This search looks for a shear modulus of 83.32 GPa, within 1.00 GPa, among 13 crystals that contain gold. Each candidate is calculated in turn, using MACE-MPA-0 in MACE 0.3.16.

The table lists the volume per atom of each candidate from earlier calculations.

\begin{tabular}{lrr}
\hline
candidate & structure & volume per atom (Å³) \\
\hline
AuBi2Sb2 & Aea2 & 28.797 \\
AuPd & P4/mmm & 16.765 \\
CuAgAu4Sn6 & P3m1 & 23.163 \\
In3AuSn & Cm & 25.489 \\
K3AuO & Pm-3m & 29.268 \\
ScZnAu6 & C2/m & 17.797 \\
AuPd2Sn & P4/mmm & 17.558 \\
YAuSn & half-Heusler & 25.628 \\
Ni3AuSn4 & C2/m & 19.055 \\
GaAu5P & P4/mmm & 18.251 \\
Ag3Au3Sn2 & P-6m2 & 19.595 \\
Hf4Al6CuAu & C2/m & 17.156 \\
InAuSe2 & P3m1 & 30.044 \\
\hline
\end{tabular}

In earlier results for crystals that contain gold, the volume per atom and the shear modulus mostly move in opposite directions. A larger volume per atom points to a lower shear modulus. This guides the search.

We start with YAuSn. It gives 37.21 GPa. Too low. We pick a candidate with a smaller volume per atom, Hf4Al6CuAu (17.156 Å³). The result is 83.86 GPa. The search is complete. This is the crystal it was looking for.